### Searching crystals of space group Imm2 that contain sulfur for a target band gap

This search covers 12 crystals of space group Imm2 that contain sulfur. The goal is a band gap of 0.832 eV, within 0.060 eV. Each candidate is calculated in turn with r2SCAN in VASP.

Previously calculated values of the formation energy are shown below. Each row is one candidate.

```
candidate,formation energy (eV/atom)
Cd5TeSe3S,-0.71
Zn2Hg2SnS5,-0.48
Ba3In2S3O3,-1.94
Hg5TeSe3S,-0.21
In4Cu4SeS7,-0.63
Zn5TeSe3S,-0.79
Hg7SeS6,-0.20
Cu2SiSeS2,-0.50
Zn2Hg2PbS5,-0.53
In2GeTe2S2,-0.28
Mg2CdSe2S,-1.27
GeBi2Te2S2,-0.15
```

Candidates are chosen with one trend in mind. In earlier results for crystals of space group Imm2 that contain sulfur, those with a higher formation energy mostly show a smaller band gap. The search starts with Zn2Hg2PbS5. The result is 1.266 eV. The last result is too high. A higher formation energy should help, so In2GeTe2S2 (-0.28 eV/atom) is calculated. It gives 0.000 eV. From a straight line through the last two results, the formation energy should be about -0.44 eV/atom. Zn2Hg2SnS5, with -0.48 eV/atom, is the nearest one left. It gives 0.872 eV. The search is complete after three runs. This crystal meets the target.